Searching crystals that contain oxygen for a wanted minimum direct gap

Which of 14 crystals that contain oxygen has a minimum direct gap of 3.1 eV, within 0.1 eV? We calculate the minimum direct gap with PW91 in ABINIT, one candidate at a time. The structures used here come from an earlier relaxation with PBEsol.

The mean atomic mass of the candidates is already available and is listed here.

```
candidate	mean atomic mass (u)
Al3GaO6 (R3)	25
Hf3SiO8 (P2/m)	58
KSbO3 (Fd-3m)	42
SnO2 (Pbcn)	50
Ag2GeO2 (C2/c)	64
Ba2ZrTiO6 (Pmm2)	51
ScInO3 (P6_3/mmc)	42
Si2N2O (Cmc2_1)	20
ZrTiO4 (I-4m2)	34
TiWO5 (Pmc2_1)	45
BaSr2Sn3O9 (P4/mmm)	54
ZrGeO4 (I-4m2)	38
Ba2ZrTiO6 (Fm-3m)	51
Ga2O3 (R-3c)	37
```

For crystals that contain oxygen, earlier results point to an opposite trend: a higher mean atomic mass mostly means a smaller minimum direct gap. That trend guides our choice. First up is TiWO5. Its minimum direct gap is 2.4 eV. We are too low, which points to a crystal with a lower mean atomic mass. With 37 u, Ga2O3 fits, and it gives 3.0 eV. That makes this crystal the one we wanted, and the search is done.